# Density of crystals that contain copper: selection of a candidate

The aim is to find which of 11 crystals that contain copper has a density of 10.8 g/cm³, within 0.4 g/cm³. The density is calculated for one candidate at a time with PBEsol in the unnamed code. The table lists the mean atomic mass of the candidates, which is already available.

```json
[
  {"candidate": "CuPt3 (Cu3Au type)", "mean atomic mass (u)": 162.20},
  {"candidate": "InCuO2 (R3m)", "mean atomic mass (u)": 52.59},
  {"candidate": "Cu6I3Br2F (P31m)", "mean atomic mass (u)": 78.40},
  {"candidate": "Al3CuPtRh (P4mm)", "mean atomic mass (u)": 73.75},
  {"candidate": "CuPd2Sn (Pmmm)", "mean atomic mass (u)": 98.77},
  {"candidate": "Hf2AlCu (Heusler)", "mean atomic mass (u)": 111.88},
  {"candidate": "Ta2CuIr (I4/mmm)", "mean atomic mass (u)": 154.42},
  {"candidate": "AlCuAu2 (I-4m2)", "mean atomic mass (u)": 121.12},
  {"candidate": "Al3CuIr (P3m1)", "mean atomic mass (u)": 67.34},
  {"candidate": "YCu3Te3 (R-3)", "mean atomic mass (u)": 94.62},
  {"candidate": "NbAlCu2 (P4/mmm)", "mean atomic mass (u)": 61.75}
]
```

For crystals that contain copper, earlier results indicate that the density is mostly higher when the mean atomic mass is higher. This rule guided the next choice. The first candidate is NbAlCu2, with a density of 7.5 g/cm³. Because the result is too low, YCu3Te3 is calculated next, as its mean atomic mass of 94.62 u is higher. It gives 6.9 g/cm³. This result for YCu3Te3 does not follow the rule of thumb, as it is further from the target. Other factors besides mean atomic mass must matter. Since the value is too low, the next candidate should have a higher mean atomic mass. AlCuAu2 (121.12 u) is chosen and gives 13.5 g/cm³. A straight line through the last two results puts the target at a mean atomic mass of about 110.28 u. Of the candidates left, Hf2AlCu comes nearest, with 111.88 u, and it gives 10.7 g/cm³. The search ends here, as this crystal fits the target. In total, four runs were made.